At which thickness of a film with (110) faces would the surface energy of RuGe (CsCl type) come to 1.365 J/m², within 0.006 J/m²? We answered this with r2SCAN runs in GPAW 26.7.0. Runs were possible only at 4.2, 8.5, 12.7 and 17 Å.

We started at 8.5 Å, which gave 1.379 J/m².

The result exceeded the target. To find the direction, a second run followed at 12.7 Å, which gave 1.363 J/m².

At 12.7 Å, with 1.363 J/m², the target of 1.365 J/m² was met. The search took two runs.